**Finding the thickness of a film with (11-20) faces that gives ZnSe (R3m) a chosen minimum direct gap**

The task is to find the thickness of a film with (11-20) faces at which the minimum direct gap of ZnSe (R3m) reaches 3.065 eV, within 0.030 eV. We answer this with r2SCAN calculations in the unnamed code. The available settings are 4, 6, 8 and 10 Å. Calculations at any other setting cannot be requested.

At 6 Å, the first calculation gives 2.646 eV. That falls short of the target. To learn which way to move, we run a second calculation at 8 Å and obtain 2.564 eV. Since the last step went the wrong way, we switch to 4 Å and get 3.080 eV. That is close enough to 3.065 eV to fall within the tolerance, and the search stops after three runs.

The following table gives each run from the steps above, in the order in which they were made.

| thickness (Å) | minimum direct gap (eV) |
|---|---|
| 6 | 2.646 |
| 8 | 2.564 |
| 4 | 3.080 |